To settle which biaxial strain in the (0001) plane yields a minimum direct gap of 4.765 eV for AlGa2InO6 (R3), within 0.040 eV, a series of HSE06@PBE calculations was run in GPAW. The crystal structures used here had previously been brought to equilibrium with PBEsol. Because runs can only be performed at -2.4, -1.2, 0, +1.2 and +2.4 %, the question comes down to choosing among these settings.

To begin with, a run at 0 % gives 4.523 eV.

Too low, then. With just one result there is no telling which way to turn, so the search tries −2.4 % next and obtains 4.748 eV. That falls inside the tolerance, which brings the search to a close.